Selecting one of the crystals that contain gallium by its band gap

The search looks among 11 crystals that contain gallium for one with a band gap of 3.14 eV, to within 0.10 eV. Candidates are calculated one after the other with WC in GPAW 26.7.0. The calculations start from structures that had already been relaxed with PBE.

Already available for all candidates is the mean atomic mass, listed here:

| candidate | structure | mean atomic mass (u) |
|---|---|---|
| Y5GaN6 | P3m1 | 49.86 |
| ScGa5Co | P4/mmm | 64.64 |
| AlGa2Sb2As | Imm2 | 80.81 |
| Ga2InN3 | R3 | 49.38 |
| Ga8SbP7 | Cm | 56.02 |
| GaIn2SbP2 | P3m1 | 80.51 |
| Ga2InSbP2 | P3m1 | 73.00 |
| GaInO3 | R32 | 46.51 |
| Al6GaBN8 | P-42m | 22.16 |
| K3GaP2 | C2/c | 41.49 |
| GaAl3N4 | Pmc2_1 | 25.84 |

In earlier results for crystals that contain gallium, mean atomic mass and band gap have mostly moved in opposite directions, a higher mean atomic mass going with a smaller band gap. This helps decide which candidate to try.

The search starts with Y5GaN6, whose band gap comes out as 0.83 eV. To bring the value up, a crystal with a lower mean atomic mass is chosen: Al6GaBN8, at 22.16 u. It gives 3.17 eV. Since the value is within the tolerance, this crystal is the answer, and no further crystals need to be checked.